For AlN (zinc blende), we look for the share of N replaced by P at which the mean nearest-neighbour distance equals 2.1251 Å within 0.0200 Å. Each run uses PBEsol in Quantum ESPRESSO. The calculations cover only the settings 0, 25, 50, 75 and 100 %.

At 0 %, the starting point, the calculation yields 1.8966 Å. The search begins at one end of the available settings. The result lies below the target, which points the search inward. The run with 25 % follows and gives 1.9925 Å. Drawing a straight line through the last two results, we expect the target at about 60 %. The nearest setting we can use is 50 %, which yields 2.0587 Å. A linear estimate from the last two runs places the target near 75 %. We run at 75 %, the closest available setting, and obtain 2.1213 Å. This lies within the tolerance, and the search ends after four runs.